Calculations with MACE-MPA-0+D3(BJ) in MACE are made for one candidate after another, to find which of 13 crystals of space group Cm has a transverse speed of sound of 1.77 km/s within 0.06 km/s. Values of mean nearest-neighbour distance from prior calculations are available for all candidates:

```
candidate       mean nearest-neighbour distance (Å)
ZrHfSN2                                       2.224
ScAl2InSe6                                    2.494
Mg4ZnCdO6                                     1.986
Ga3In3AsP5                                    2.419
Al3In3SbAs2P3                                 2.446
Zn3Cd5S8                                      2.409
ZrHfN2O                                       2.117
Zr3HfO8                                       2.015
Rb2KNaS6                                      2.507
MnCdSe2                                       2.560
Ag2HgSiTe3Se                                  2.530
AlGa3In2Sb3As3                                2.544
Bi5SbTe4S5                                    2.847
```

Within crystals of space group Cm, earlier data show that crystals with a larger mean nearest-neighbour distance mostly have a lower transverse speed of sound. This is used to direct the search.

The first candidate is ScAl2InSe6, whose transverse speed of sound comes out as 2.11 km/s. As the value is above the target, MnCdSe2 is tried next, having a larger mean nearest-neighbour distance (2.560 Å). It yields 1.45 km/s. By a linear estimate from the last two results, the target corresponds to a mean nearest-neighbour distance of about 2.528 Å. The nearest remaining candidate is Ag2HgSiTe3Se, at 2.530 Å. It gives 1.24 km/s. Contrary to expectation, the result for Ag2HgSiTe3Se moved away from the target. This shows that the mean nearest-neighbour distance alone is not decisive. The search proceeds. Since the result is too low, Rb2KNaS6 is chosen next for its smaller mean nearest-neighbour distance of 2.507 Å. The result is 1.81 km/s. This lies within the tolerance of the target, and the crystal is the one looked for. The search ends after four runs.